The target is a volume per atom of 13.81 Å³, with a tolerance of 0.20 Å³, and the candidates are 12 crystals of space group Amm2 that contain cobalt. Their volume per atom is calculated individually with PBE in VASP 6.6.1. The mean atomic mass of each candidate is already known and is listed in the following table.

```
candidate     mean atomic mass (u)
HfCo3Ir3As4                    112
Ho2MnAlCo2                      88
TaVCo                           97
NbMnCo                          69
MnFeCoNi                        57
ScMnCo                          53
MnFeCoPd                        69
ZrVCo                           67
Al4Co2NiPt                      60
Al5CoNiPt2Ru                    74
CoPdPbBi                       145
MnFeCoPt                        91
```

Earlier results for crystals of space group Amm2 that contain cobalt show that those with a higher mean atomic mass mostly have a larger volume per atom. This guides the choice of the next candidate.

1. Starting with HfCo3Ir3As4, one obtains 14.54 Å³.
2. Since the value is too high, the search moves to a lower mean atomic mass and takes TaVCo (97 u), which yields 13.85 Å³.

With this result the search among the crystals is complete, after two runs.